Among 11 crystals of the NiAs type we look for a crystal whose c-axis thermal expansion coefficient at 300 K is 10.6 ×10⁻⁶/K to within 0.7 ×10⁻⁶/K. Each candidate is calculated separately with PBEsol, using VASP.

For each candidate, the table lists the bulk modulus obtained in earlier calculations.

| candidate | bulk modulus (GPa) |
|---|---|
| CdS | 82.36 |
| VP | 186.16 |
| PtSb | 142.45 |
| PtSn | 147.17 |
| NiTe | 118.41 |
| InAs | 69.62 |
| NiAs | 154.59 |
| PtPb | 111.94 |
| PtBi | 122.90 |
| GaAs | 79.96 |
| AlRh | 189.08 |

For crystals of the NiAs type, earlier results suggest that a higher bulk modulus usually comes with a smaller c-axis thermal expansion coefficient at 300 K, so the choice follows that trend.

The calculation for GaAs, the first candidate, gives a c-axis thermal expansion coefficient at 300 K of 35.1 ×10⁻⁶/K. This is too high, so a crystal with a higher bulk modulus is taken next: AlRh, with 189.08 GPa. It gives 2.9 ×10⁻⁶/K. From a linear estimate, the target corresponds to a bulk modulus of roughly 162.99 GPa. We therefore calculate NiAs, whose bulk modulus of 154.59 GPa is nearest to this, and obtain 14.9 ×10⁻⁶/K. Since the value exceeds the target, we turn to a crystal with a higher bulk modulus, VP (186.16 GPa). Its result is 3.6 ×10⁻⁶/K. Taken together, the results so far and the rule that guided the search place the wanted crystal at a bulk modulus between 154.59 GPa and 186.16 GPa. None of the untried candidates falls in that range, so the search ends without a match. The closest result was that of NiAs, at 14.9 ×10⁻⁶/K.